We want the mean nearest-neighbour distance of TiNiSi4 (F222) to come to 2.480 Å, give or take 0.004 Å, by changing the pressure. Each run is a calculation with PET-OMat-S in UPET 0.3.1. Only the following settings are available for runs: 0, 5, 10 and 20 GPa.

Starting at 0 GPa, we find 2.526 Å.

Because pressure usually brings the atoms closer together, a result that is too high points toward 10 GPa. Running at 10 GPa, we obtain 2.482 Å. The value falls within the tolerance, so no further runs are needed. In all, the search took two runs.